### Search among crystals that contain oxygen by volume per atom

Which of 8 crystals that contain oxygen has a volume per atom of 9.698 Å³, within 0.200 Å³, is determined by calculating the volume per atom for one candidate at a time with SevenNet-0 in SevenNet 0.13.0. Each candidate is listed below with its known mean atomic mass.

```
candidate,mean atomic mass (u)
In2GeSnO6 (R3),51.7
NbCrO4 (Imm2),34.8
TiSi2SnO8 (Pmmm),29.2
TiSiSn2O8 (Cmm2),36.8
Sc2AlInO6 (P-6m2),32.8
Ba3SrZr2O8 (Amm2),57.9
Sr2ZrRuO6 (I4/m),46.4
Ba3Hf2TaO9 (P4/mmm),72.9
```

Earlier results for crystals that contain oxygen show that those with a higher mean atomic mass mostly have a larger volume per atom. For crystals that contain oxygen, this is used to guide the choice.

1. The volume per atom of Sr2ZrRuO6, taken first, comes out as 13.464 Å³.
2. As the last value lies above the target, TiSi2SnO8, with a lower mean atomic mass of 29.2 u, follows. It yields 9.838 Å³.

This is the crystal that was looked for. The search is concluded after two runs.